A mean nearest-neighbour distance of 1.78 Å, to within 0.05 Å, is wanted from among 12 crystals that contain antimony. The mean nearest-neighbour distance is worked out in CP2K 2026.2 with LDA, one crystal at a time.

The candidates, with their known mean atomic mass:

| candidate | structure | mean atomic mass (u) |
|---|---|---|
| SbTeI | P3m1 | 125.4 |
| Al2GaSb2As | Cm | 73.7 |
| Ga3Sb2P | Imm2 | 80.6 |
| Al8Sb3As4N | P3m1 | 55.9 |
| Al3Ga3Sb2As3P | P31m | 65.8 |
| Ga2SbN | P-4m2 | 68.8 |
| B4SbN3 | P-6m2 | 25.9 |
| BiSbTe2 | P3m1 | 146.5 |
| B3SbN2 | P-6m2 | 30.4 |
| Sb2Te3 | R-3m | 125.3 |
| Hg2SbBr | R3m | 150.7 |
| NaHgSb | P6_3/mmc | 115.1 |

Earlier results for crystals that contain antimony show that those with a higher mean atomic mass mostly have a larger mean nearest-neighbour distance. This guides the choice here, though the rule is drawn from crystals that contain antimony only.

Starting with NaHgSb, the result is 2.97 Å.

Above the target, so the search moves to a lower mean atomic mass. B4SbN3, with 25.9 u, gives 1.70 Å.

On a linear estimate the target needs a mean atomic mass of about 31.5 u. Among the remaining candidates, B3SbN2 is closest at 30.4 u. Its result is 1.77 Å.

That result meets the target of 1.78 Å, and the search stops after three runs.